## Searching among crystals of space group Fm-3m for a chosen density

Which of 12 crystals of space group Fm-3m reaches a density of 11.1 g/cm³, within 0.2 g/cm³? We compute candidates one by one using r2SCAN+rVV10 in the unnamed code. We already have the mean atomic mass of each candidate, listed here:

| candidate | mean atomic mass (u) |
|---|---|
| Ba2NbAlO6 | 49.05 |
| Sr2TiSnO6 | 43.78 |
| Ba2TaRuO6 | 65.27 |
| Sr2HfGeO6 | 52.24 |
| Ba2TaFeO6 | 60.74 |
| CoSnF6 | 36.45 |
| Ba2HfTiO6 | 59.70 |
| ZrNbF6 | 37.26 |
| MnFe7 | 55.73 |
| Cs3AlF6 | 53.97 |
| Cu7Au | 80.22 |
| Li6MnCl8 | 25.35 |

For crystals of space group Fm-3m, earlier results link a higher mean atomic mass to a higher density in most cases. That guides which candidate comes next.

The calculation for Cs3AlF6, our first pick, gives 4.6 g/cm³.

The result lies below the target. Next is Cu7Au, whose mean atomic mass is higher (80.22 u), and it yields 11.0 g/cm³.

The result meets the target of 11.1 g/cm³, so this crystal is the answer.